The aim is to determine the pressure for which MgZn2O3 (Imm2) attains a minimum direct gap of 1.645 eV, within a tolerance of 0.010 eV. The calculations are carried out in VASP with PBE. Calculations are available only at the following settings: 0, 5, 10, 15 and 20 GPa.

At 10 GPa, the initial calculation yields 1.580 eV. As the result falls short of the target and the direction of change is not yet known, a further run follows at 20 GPa, giving 1.714 eV. Linear estimation from the two latest results suggests a setting of about 14.9 GPa. The nearest one available, 15 GPa, returns 1.649 eV. This lies within the tolerance around the target of 1.645 eV, and the search ends after three runs.